We ask which of 13 crystals that contain gallium has a band gap of 0.28 eV, within 0.07 eV, and calculate the band gap one candidate at a time with PBE in GPAW. The crystal structures stem from an earlier LDA relaxation.

The following table lists the mean atomic mass, known beforehand for every candidate.

```
candidate,mean atomic mass (u)
GaPO4 (C222_1),27.45
Al2GaInS6 (R3),43.09
GaCuO2 (P3m1),41.32
ScAl6Ga3In2P12 (P1),42.39
Ba2YGaTe5 (Cmc2_1),119.03
GaGeSbTe4 (I-4m2),110.64
GaAlSb2 (P-4m2),85.06
GaIn3As4 (P-43m),89.23
Al4GaSb5 (Imm2),78.65
GaIn2AsP2 (Imm2),72.71
Ga5SbTe5Se4 (Cm),94.95
Ga2InSb2As (I-4m2),95.45
GaIn3P4 (P-43m),67.26
```

The choice follows a trend in earlier results for crystals that contain gallium: a higher mean atomic mass usually comes with a smaller band gap.

Ga2InSb2As comes first and gives 0.00 eV. Too low. The next candidate, GaIn3As4, has a lower mean atomic mass (89.23 u) and yields 0.00 eV. The result falls short of the target. We therefore pick GaAlSb2, whose mean atomic mass is lower at 85.06 u, and obtain 0.54 eV. After three runs, the search ends without a match. The results so far and the search rule place the mean atomic mass of the wanted crystal between 85.06 u and 89.23 u, yet none of the untried candidates falls in that range. The closest result belongs to GaAlSb2, at 0.54 eV.